Search over strain along [100] under uniaxial stress for a target uniaxial stress in Ti3SeS2 (Cm)

Below, the strain along [100] under uniaxial stress is varied for Ti3SeS2 (Cm) until its uniaxial stress lies within 0.100 GPa of -0.579 GPa. The calculations were done in the chgnet package with CHGNet 0.3.0. Calculations are available only at the following settings: -1.6, -0.8, +0.8 and +1.6 %.

The search begins with a run at -1.6 %. The result is -1.442 GPa. The value so far is too low. Since more stretching needs more tensile stress, the next run moves to -0.8 %, which gives -0.633 GPa. Since this is within the tolerance, the search is complete.